Among 14 crystals that contain scandium, we look for a density of 4.694 g/cm³. Anything within 0.100 g/cm³ will do. The density comes from PBE calculations in SIESTA, done for one candidate after another. Each candidate's mean atomic mass is known in advance. The table gives it:

```
candidate          structure  mean atomic mass (u)
Ba2ScTaO6               Amm2                    60
ScSn2BiO6               Imm2                    59
LaScSi2Ge2                P2                    64
ScBN2                  P-4m2                    21
Y2Sc5N7                 C2/m                    36
Sc2O3                   R-3c                    28
YSc2In2N5               R-3m                    48
YScO3       cubic perovskite                    36
ScAlN2                  R-3m                    25
Sc2ZrO5               Cmc2_1                    33
Sc2TiO5               Cmc2_1                    27
Sc4N3F3                   C2                    28
LaScAlBiO6                R3                    52
ScNbGe2                 Amm2                    71
```

For crystals that contain scandium, past results show a trend. When the mean atomic mass is higher, the density is mostly higher as well. We let this guide the search. The first candidate is ScNbGe2. Its density comes out at 6.430 g/cm³. Since the value exceeds the target, the next candidate should have a lower mean atomic mass. This is YSc2In2N5, at 48 u, which yields 6.174 g/cm³. Above the target, so the next candidate should have a lower mean atomic mass. Sc2O3, at 28 u, gives 3.849 g/cm³. With the result below the target, the search moved to Y2Sc5N7, whose mean atomic mass is higher at 36 u, and obtained 4.755 g/cm³. This crystal is the one we were looking for.